For Ba2ZrTiO6 (P4/mmm), I searched for the pressure that sets its band gap to 1.845 eV, within 0.007 eV, using PBE in Quantum ESPRESSO 7.5. I could only run the calculations at 0, 2.5, 5 and 10 GPa, so the answer has to come from those settings.

My first run, at 0 GPa, gives 1.795 eV.

Because I had started at an extreme setting and fallen short, there was only one direction left to go. I moved to 5 GPa and obtained 1.866 eV.

Drawing a straight line through the last two results, I expect the target near 3.5 GPa. I ran the closest available setting, 2.5 GPa, and got 1.831 eV.

Neither 2.5 GPa nor 5 GPa comes close enough, even though these neighbouring settings bracket the target of 1.845 eV. Of the two, 2.5 GPa gets nearer, with 1.831 eV. Drawing a straight line between their results, I estimate the target would be reached at about 3.5 GPa.